# Setting the biaxial strain in the (11-20) plane to hit a target mean nearest-neighbour distance for Hf3Mo3Sn2 (R32)

The question was which biaxial strain in the (11-20) plane brings the mean nearest-neighbour distance of Hf3Mo3Sn2 (R32) to 2.7077 Å, give or take 0.0020 Å. I answered it with PBEsol runs in Quantum ESPRESSO 7.5. Keep in mind that the settings are limited to -2.4, -1.2, 0, +1.2 and +2.4 %.

The first run, at -2.4 %, gave 2.6727 Å.

We are too low at this point. It is known that stretching a crystal usually moves its atoms apart. That points to 0 %, which gives 2.7090 Å.

This lies within the tolerance of the target. The search took two runs.